The task is to find the share of S replaced by Se that brings the density of CdS (zinc blende) to 5.04 g/cm³ within 0.04 g/cm³. To this end, calculations were performed with PET-MAD-S 1.6+D3(BJ) in UPET. Calculations can be carried out only at the following settings: 0, 25, 50, 75 and 100 %.

The initial run was made at 100 % and produced 5.60 g/cm³. The first run used the setting at one end of the range, and its value came out too high. That leaves only the settings on one side, so 50 % is tried next. It gives 5.24 g/cm³. On a straight-line estimate through the last two results, the target lies at about 22 %. The next run was therefore made at 25 %, the nearest possible setting, and gave 5.03 g/cm³. This value agrees with the target of 5.04 g/cm³ within the tolerance, and the search ends here.